Finding the strain along [0001] under uniaxial stress that gives Zr4WC5 (R-3m) its wanted volume per atom

The task: find the strain along [0001] under uniaxial stress that gives Zr4WC5 (R-3m) a volume per atom of 12.73 Å³, within 0.02 Å³. We use MACE-MPA-0 in MACE. Only the settings -3, -1.5, 0, +1.5 and +3 % are available for a run, and the search stays within them.

We start at 0 % and obtain 12.56 Å³.

So far the value is too low. We know that stretching a crystal usually gives it more volume. This points to +1.5 % as the next setting, and it yields 12.65 Å³.

Drawing a straight line through the last two results, we expect the target at about +2.8 %. The closest setting we can use is +3 %, which yields 12.74 Å³.

This lies within the tolerance, so the search stops after three runs.